For IrWMoO9 (P4mm), the pressure is adjusted until the lattice parameter a comes to 3.7650 Å, within 0.0030 Å. The lattice parameter a is calculated with PET-OMAD-S in UPET 0.3.1. Runs are available only at 0, 3, 6 and 12 GPa.

At 6 GPa, the first run gives 3.7496 Å. The last result was too low. The next setting was chosen on the side indicated by a known effect. That effect is that pressure usually shortens the lattice parameters. With 0 GPa, the value is 3.7822 Å. A straight line through the last two results meets the target near 3.2 GPa. The run at 3 GPa gives 3.7654 Å. The search finished after three runs. The last result is within the tolerance.